For 9 crystals that contain lithium, the question is which one reaches a shear modulus of 25.1 GPa within 2.0 GPa. One candidate after another is calculated with MACE-MPA-0, using MACE 0.3.16.

The following table lists the mean nearest-neighbour distance of each candidate, known from earlier calculations.

<table>
<tr><th>candidate</th><th>mean nearest-neighbour distance (Å)</th></tr>
<tr><td>Ca3Li3CdPb (R-3m)</td><td>3.3670</td></tr>
<tr><td>Li2Mn3CdO8 (R-3m)</td><td>1.9390</td></tr>
<tr><td>Li2O (antifluorite)</td><td>2.0191</td></tr>
<tr><td>LiAlAg2 (P4/mmm)</td><td>2.7488</td></tr>
<tr><td>Li2TiCoO4 (P-1)</td><td>1.9880</td></tr>
<tr><td>LiZnGa2 (P2/m)</td><td>2.7527</td></tr>
<tr><td>Li4GeSn3N4O4 (P1)</td><td>1.9267</td></tr>
<tr><td>LiGaSe2 (I-42d)</td><td>2.4807</td></tr>
<tr><td>BaLiP (P-62m)</td><td>3.0073</td></tr>
</table>

Earlier results for crystals that contain lithium show that those with a larger mean nearest-neighbour distance mostly have a lower shear modulus, and this guides the choice.

First in line is Ca3Li3CdPb. Its calculated shear modulus is 9.6 GPa.

Too low a result leads to BaLiP, a candidate with a smaller mean nearest-neighbour distance (3.0073 Å). The calculation gives 11.2 GPa.

A smaller mean nearest-neighbour distance is needed after this low result, and LiAlAg2, at 2.7488 Å, is calculated next, giving 23.8 GPa.

Since its value falls within the tolerance, this crystal is the one sought.